A target electron affinity of 2.34 eV, with a tolerance of 0.01 eV, is set for Na3Bi (P6_3/mmc). The required thickness of a film with (0001) faces is located by calculations with r2SCAN in GPAW. No settings other than 4.8, 9.6, 14.4 and 19.2 Å can be used for runs.

At 4.8 Å, a value of 2.21 eV is obtained in the first run.

9.6 Å was chosen next and gave 2.34 eV. It was selected because the first run, made at an extreme setting, gave a value that was too low, which leaves only the settings on one side. This is within the tolerance, and the search ends after two runs.